# Adjusting pressure to reach a target lattice parameter a for BeSe (NiAs type)

Question: at which pressure does the lattice parameter a of BeSe (NiAs type) reach 3.45 Å, within 0.01 Å? Answered with HSE06 calculations in the unnamed code. The available settings are 0, 2, 4, 6 and 8 GPa, and no runs can be made at other values.

The first run, at 0 GPa, gives 3.50 Å. So far the result is too high. Because pressure usually shortens the lattice parameters, the search moves to 2 GPa. The result there is 3.47 Å. Drawing a straight line through the last two results gives about 3.3 GPa. 4 GPa is the nearest setting and yields 3.45 Å. This is within the tolerance, so the search ends.